There are 13 crystals of space group C2 to choose from. We want one whose density is 7.22 g/cm³, within 0.10 g/cm³, and we calculate one candidate at a time with Stillinger-Weber in LAMMPS.

The mean atomic mass of every candidate is known beforehand and is shown below.

```
candidate,mean atomic mass (u)
Zn6Te5S,88.5
Zn2Cd4Te4SeS,100.2
Cd4Hg2Te4SeS,122.7
Hg6TeSe3S2,136.0
ZnCd6Hg3Te8Se2,126.0
CdHg5Te2Se2S2,132.7
Cd6TeS5,80.2
Hg6TeS5,124.3
Zn6TeSe3S2,68.4
Cd2HgTeSeS,110.7
ZnCd2Te3,112.2
Zn2Cd4Te3S3,88.3
Cd2Hg3Te4Se,141.6
```

In earlier results for crystals of space group C2, crystals with a higher mean atomic mass mostly show a higher density. The choice of candidate follows this trend.

The search opens with ZnCd6Hg3Te8Se2, whose density turns out to be 6.54 g/cm³. The value is below the target. We therefore choose Cd2Hg3Te4Se, which has a higher mean atomic mass of 141.6 u, and obtain 7.22 g/cm³. We are now within the tolerance, so this is the crystal the search was meant to find.